**Reaching a chosen density in As2Se3 (C2/m) by adjusting biaxial strain in the (100) plane**

At which biaxial strain in the (100) plane does the density of As2Se3 (C2/m) reach 5.312 g/cm³, within 0.020 g/cm³? To answer this, calculations with PBE+D3(BJ) in VASP are run at several settings. Runs can be made at 0, +1.5, +3 and +4.5 %, but not at values in between or beyond these.

The first run, at 0 %, gives 5.611 g/cm³. The result up to this point is too high. It is known that stretching a crystal usually lowers its density, so the setting has to be shifted accordingly, and with +3 % the calculation gives 5.380 g/cm³. A linear estimate from the last two runs places the target at roughly +3.9 %, so the next run is at the nearest available setting, +4.5 %. It gives 5.270 g/cm³. No available setting reaches the target. The two neighbouring settings +3 % and +4.5 % bracket 5.312 g/cm³, yet both results miss it by more than the tolerance. Of these, +4.5 % comes closest with 5.270 g/cm³, and a linear interpolation places the target at about +3.9 %.

The runs described above are gathered in the table that follows, arranged in the order in which they were performed.

\begin{tabular}{lr}
\hline
strain (\%) & density (g/cm³) \\
\hline
0 & 5.611 \\
3 & 5.380 \\
4.5 & 5.270 \\
\hline
\end{tabular}